Which thickness of a film with (110) faces gives MoSiGe (I4mm) a density of states near the Fermi level of 0.578 states/eV per atom, within 0.002 states/eV per atom? Runs with PBEsol in FLEUR are used to find it. The input structures had been relaxed with PBE. Runs are available only at 4.6, 6.9, 9.3 and 11.6 Å.

Starting at 11.6 Å, the calculation gives 0.571 states/eV per atom.

The starting setting was the most extreme one available. Its value fell short of the target. Settings on the far side do not exist, so the search moved the other way. With 9.3 Å, the value is 0.577 states/eV per atom.

The search finished after two runs. The last result is within the tolerance.